Finding the biaxial strain in the (001) plane at which HfTa2Nb2C5 (Imm2) reaches a given volume per atom

The task is to determine at which biaxial strain in the (001) plane the volume per atom of HfTa2Nb2C5 (Imm2) comes to 11.63 Å³ within 0.02 Å³. Each run is a PET-OMAD-S calculation in UPET. Runs are available only at 0, +1, +2 and +3 %, and no intermediate settings may be used.

The first run, at 0 %, gives 11.20 Å³. At this stage the value is too low. It is known that stretching a crystal usually gives it more volume, and so the setting +2 % should bring the value closer to the target. The run gives 11.48 Å³.

Drawing a straight line through the last two results, we expect the target near +3.1 %. We therefore run at +3 %, the closest setting available, and obtain 11.64 Å³. So +3 % is the answer, with a value of 11.64 Å³, reached after three runs.

To close the exercise, the table below summarizes each run in the sequence in which it was made.

```json
[
  {"strain (%)": 0, "volume per atom (Å³)": 11.20},
  {"strain (%)": 2, "volume per atom (Å³)": 11.48},
  {"strain (%)": 3, "volume per atom (Å³)": 11.64}
]
```